Calculations with MACE-MPA-0+D3(BJ) in MACE are used to find, among 12 crystals of space group Fm-3m, a crystal whose shear modulus equals 125 GPa to within 2 GPa. Only one candidate is calculated at a time. The mean nearest-neighbour distance of each candidate, known from earlier calculations, is listed in the following table.

| candidate | mean nearest-neighbour distance (Å) |
|---|---|
| BaSrHf2O6 | 2.248 |
| Na2TaNbO6 | 2.149 |
| Ba2GdSbO6 | 2.232 |
| BaCaTi2O6 | 2.133 |
| Ba2ZrPbO6 | 2.291 |
| Ba2BiSbO6 | 2.251 |
| BaSrZr2O6 | 2.276 |
| Ba2LaSbO6 | 2.254 |
| Sr2ZrPdO6 | 2.170 |
| SrCaTi2O6 | 2.107 |
| Ba2TiSiO6 | 2.061 |
| Sr2HfPbO6 | 2.236 |

The choice of the next candidate was guided by earlier results for crystals of space group Fm-3m, according to which the shear modulus mostly falls as the mean nearest-neighbour distance rises. Starting with Sr2ZrPdO6, a value of 68 GPa is obtained. With the result below the target, Ba2TiSiO6 is selected next for its smaller mean nearest-neighbour distance of 2.061 Å. This yields 124 GPa. As this value lies within the tolerance of the target, the search among the crystals was concluded with this candidate.